Using PET-OMat-S in UPET 0.3.1, the maximum zone-centre phonon frequency without LO shift is calculated for candidates from a set of 16 crystals that contain nickel, one after another, until one reaches 346 cm⁻¹ within 8 cm⁻¹.

Values of the mean nearest-neighbour distance for the candidates are known from earlier calculations and are collected below.

```json
[
  {"candidate": "TiNiRuW", "structure": "P4mm", "mean nearest-neighbour distance (Å)": 2.5468},
  {"candidate": "NbNiSi2", "structure": "I-4m2", "mean nearest-neighbour distance (Å)": 2.5178},
  {"candidate": "Fe2CoNi3", "structure": "C2", "mean nearest-neighbour distance (Å)": 2.4815},
  {"candidate": "Fe2Ni2Ir5Si", "structure": "P4/mmm", "mean nearest-neighbour distance (Å)": 2.5586},
  {"candidate": "NiRuSi", "structure": "P-62m", "mean nearest-neighbour distance (Å)": 2.4309},
  {"candidate": "Al3Ni3CuPt", "structure": "P4mm", "mean nearest-neighbour distance (Å)": 2.4997},
  {"candidate": "GaNi2Cu2Ag3", "structure": "Pmmm", "mean nearest-neighbour distance (Å)": 2.6124},
  {"candidate": "Fe2Ni8PdPt", "structure": "P2/m", "mean nearest-neighbour distance (Å)": 2.4968},
  {"candidate": "Co3NiPtSi5", "structure": "P4mm", "mean nearest-neighbour distance (Å)": 2.4437},
  {"candidate": "Al4CoNi2Ir", "structure": "Pmmm", "mean nearest-neighbour distance (Å)": 2.5032},
  {"candidate": "La4NiS6O", "structure": "P6_3mc", "mean nearest-neighbour distance (Å)": 2.5190},
  {"candidate": "NbGaNi2", "structure": "P4/mmm", "mean nearest-neighbour distance (Å)": 2.5567},
  {"candidate": "Al3NiRu", "structure": "I4mm", "mean nearest-neighbour distance (Å)": 2.5310},
  {"candidate": "NiIrRu", "structure": "I4mm", "mean nearest-neighbour distance (Å)": 2.6147},
  {"candidate": "NiAgAsI", "structure": "R3m", "mean nearest-neighbour distance (Å)": 2.5940},
  {"candidate": "Ba2FeNiO6", "structure": "P4/mmm", "mean nearest-neighbour distance (Å)": 2.1445}
]
```

The choice is guided by earlier results for crystals that contain nickel, in which a larger mean nearest-neighbour distance was mostly accompanied by a lower maximum zone-centre phonon frequency without LO shift.

Starting with NiIrRu, the search obtains a maximum zone-centre phonon frequency without LO shift of 251 cm⁻¹. Since the result is below the target, a crystal with a smaller mean nearest-neighbour distance is chosen next. This is Fe2Ni8PdPt, whose mean nearest-neighbour distance is 2.4968 Å, and its result is 267 cm⁻¹. The value falls short of the target. The next choice is NiRuSi, which has a smaller mean nearest-neighbour distance of 2.4309 Å, and the calculation gives 411 cm⁻¹. Drawing a straight line through the two most recent results points to a mean nearest-neighbour distance near 2.4606 Å. Among the crystals left, Co3NiPtSi5, at 2.4437 Å, is nearest, and its result is 353 cm⁻¹. With 353 cm⁻¹, Co3NiPtSi5 meets the target of 346 cm⁻¹, after four runs in all.